We search 11 crystals that contain oxygen for a formation energy of −0.93 eV/atom, within 0.05 eV/atom, using vdW-DF2 calculations in SIESTA, one candidate after another.

The table below lists the mean nearest-neighbour distance of every candidate, taken from earlier calculations.

<table>
<tr><th>candidate</th><th>structure</th><th>mean nearest-neighbour distance (Å)</th></tr>
<tr><td>Sr2ZrHfO6</td><td>Pmna</td><td>2.216</td></tr>
<tr><td>BaSrHfNbO6</td><td>Pmmm</td><td>2.266</td></tr>
<tr><td>ZrTiPb2O6</td><td>Cm</td><td>2.074</td></tr>
<tr><td>Si2GeO6</td><td>C2</td><td>1.673</td></tr>
<tr><td>Mg3Zn5O8</td><td>Cm</td><td>1.996</td></tr>
<tr><td>ZrHfPb2O6</td><td>Cm</td><td>2.177</td></tr>
<tr><td>ScGaO3</td><td>P6_3/mmc</td><td>2.031</td></tr>
<tr><td>Sr2ZrRuO6</td><td>Pmna</td><td>2.181</td></tr>
<tr><td>NiO2</td><td>P6_3/mmc</td><td>1.933</td></tr>
<tr><td>HfTi2GeO8</td><td>Cm</td><td>1.977</td></tr>
<tr><td>AlInO3</td><td>R3m</td><td>1.993</td></tr>
</table>

To pick the next candidate, we use a trend seen in earlier results for crystals that contain oxygen: a larger mean nearest-neighbour distance mostly comes with a lower formation energy. We start with ScGaO3. Its formation energy comes out as −2.89 eV/atom. The result is too low, so the search moves to a smaller mean nearest-neighbour distance. For NiO2, with 1.933 Å, the value is −0.91 eV/atom. Since the result lies within the tolerance, the search is over and this crystal is the one sought.